The task is to find the pressure that brings the volume per atom of ZnSe (wurtzite) to 22.25 Å³, within 0.03 Å³. Calculations with PBEsol in VASP answer it. At present the workflow accepts just the settings 0, 0.5, 1 and 2 GPa.

The first run, at 0 GPa, gives 22.42 Å³. The current value is too high, and pressure lowers the volume per atom. The next run therefore uses 1 GPa and returns 22.10 Å³. The last two runs define a straight line that meets the target at roughly 0.53 GPa. We take 0.5 GPa, the nearest available setting, and obtain 22.26 Å³. This falls within the tolerance, which completes the search in three runs.